This search looks for the biaxial strain in the (0001) plane that gives Ge4SnTe2S3 (R3m) a band gap of 0.577 eV, within 0.010 eV. All runs use r2SCAN in VASP 6.6.1. The choice is limited to 0, +0.8, +1.6 and +2.4 %. Runs at other settings are not possible.

At 0 %, the first calculation gives 0.483 eV. An extreme setting was used for the first run. The value it gave was too low. The search can only move one way from there. +1.6 % came next. It gave 0.660 eV. A straight line through the last two runs reaches the target at about +0.85 %. The nearest available setting is +0.8 %. It gives 0.577 eV. The value is within the tolerance. The target was 0.577 eV. Runs made: three runs.